Among 12 crystals of space group Pmc2_1, a crystal with a volume per atom of 8.066 Å³, within 0.400 Å³, was sought. The volume per atom was calculated for one candidate at a time with SevenNet-0 in SevenNet 0.13.0.

For all candidates, the mean atomic mass is already known and is given in the following table.

```json
[
  {"candidate": "Pd2SiGe", "mean atomic mass (u)": 78.39},
  {"candidate": "ZnCdO2", "mean atomic mass (u)": 52.45},
  {"candidate": "Al2CoCu", "mean atomic mass (u)": 44.11},
  {"candidate": "MnFeB2", "mean atomic mass (u)": 33.10},
  {"candidate": "VWSi2", "mean atomic mass (u)": 72.74},
  {"candidate": "GaAlSb2", "mean atomic mass (u)": 85.06},
  {"candidate": "Pt2SiGe", "mean atomic mass (u)": 122.72},
  {"candidate": "LiHS", "mean atomic mass (u)": 13.34},
  {"candidate": "Ni2SiGe", "mean atomic mass (u)": 54.53},
  {"candidate": "LiTeH", "mean atomic mass (u)": 45.18},
  {"candidate": "Ni4Si3Ge", "mean atomic mass (u)": 48.96},
  {"candidate": "MgZnSn2O6", "mean atomic mass (u)": 42.31}
]
```

For crystals of space group Pmc2_1, earlier results indicate that the volume per atom tends to be larger when the mean atomic mass is higher. This was used to select the next candidate. The search starts with LiTeH, which gives 21.785 Å³. Too high. Moving to a lower mean atomic mass, the next candidate is MnFeB2 (33.10 u), which yields 8.186 Å³. MnFeB2 yields 8.186 Å³ and thus reaches the target of 8.066 Å³ after two runs.